You wanted to know what biaxial strain in the (001) plane brings the strain normal to the plane of FeNiPt2 (P4/mmm) to 1.680 %, give or take 0.200 %. I ran r2SCAN calculations in the unnamed plane-wave code to find out. The set-up only allows runs at -1.5, -0.75, +0.75 and +1.5 %, so I can't check any intermediate values.

The first run, at +0.75 %, gave -0.874 %. So far the value had come out too low. As a crystal that is stretched in a plane usually gets thinner across it, the sensible next step was -1.5 %, and that run gave 1.721 %. That falls within the tolerance, so no further runs were needed.